Which of these 12 crystals that contain potassium has a maximum zone-centre phonon frequency without LO shift of 239 cm⁻¹, within 20 cm⁻¹? Each candidate is calculated in turn, with LDA in GPAW. From earlier calculations, the mean nearest-neighbour distance is known for every candidate. It is listed below.

| candidate | structure | mean nearest-neighbour distance (Å) |
|---|---|---|
| CsKHI | P4mm | 2.915 |
| KYAl8 | C2/m | 2.696 |
| K2PtSeS | Pmmm | 2.711 |
| KPbSb | P4/nmm | 3.238 |
| KScO2 | R-3m | 2.247 |
| KScTe2 | R-3m | 3.010 |
| KLiS | P4/nmm | 2.686 |
| KSnP | P6_3mc | 2.774 |
| K2S | antifluorite | 3.106 |
| KNbO2 | P6_3/mmc | 2.228 |
| K2Se3 | Cmc2_1 | 2.733 |
| K2TaNbO6 | P4/mmm | 2.131 |

The choice rests on earlier results for crystals that contain potassium. In these, the maximum zone-centre phonon frequency without LO shift mostly falls as the mean nearest-neighbour distance rises. For K2S, the first candidate, the calculation gives 184 cm⁻¹. The result is below the target. So the next pick is CsKHI, with a smaller mean nearest-neighbour distance of 2.915 Å. It gives 643 cm⁻¹. By a linear estimate the target lies at a mean nearest-neighbour distance near 3.083 Å. Among those left, KScTe2 is closest (3.010 Å). Its result: 243 cm⁻¹. This crystal matches the target 239 cm⁻¹. The search stops after three runs.